Task: among 11 crystals that contain yttrium, find one with a maximum zone-centre phonon frequency without LO shift of 743 cm⁻¹, within 20 cm⁻¹. I compute one candidate at a time, using MACE-MPA-0 in MACE 0.3.16. Earlier calculations give the bulk modulus of each candidate:

| candidate | structure | bulk modulus (GPa) |
|---|---|---|
| YScAs2 | P4/mmm | 79.01 |
| YZr3 | Cu3Au type | 74.05 |
| YSc2AlN4 | P4/mmm | 181.56 |
| Y2Mg3P4 | P-43m | 60.42 |
| Ba2YNbO6 | P4/mmm | 122.05 |
| YNbSiGeO8 | I-4m2 | 192.17 |
| LaYTi2O6 | P-3m1 | 146.87 |
| YAl2GaO6 | R32 | 187.70 |
| Y2InSn5 | I4/mmm | 56.87 |
| YSc3Ga3In2P9 | P31m | 89.91 |
| YMgNO | P4/mmm | 155.57 |

Previous results for crystals that contain yttrium link bulk modulus and maximum zone-centre phonon frequency without LO shift. Those with a higher bulk modulus mostly have a higher maximum zone-centre phonon frequency without LO shift, and I choose on that basis. The first calculation, for Y2InSn5, gives 141 cm⁻¹. Below target. The next choice is YMgNO, with a higher bulk modulus of 155.57 GPa, giving 510 cm⁻¹. That is below the target. Next is YNbSiGeO8, with a higher bulk modulus of 192.17 GPa. Result: 981 cm⁻¹. Linear estimate: the target lies near a bulk modulus of 173.68 GPa. The closest remaining candidate is YSc2AlN4 (181.56 GPa), which gives 719 cm⁻¹. A linear estimate gives a bulk modulus of about 182.53 GPa. Among the remaining candidates, YAl2GaO6 is closest with 187.70 GPa. It gives 746 cm⁻¹. That matches 743 cm⁻¹, so the search ends here.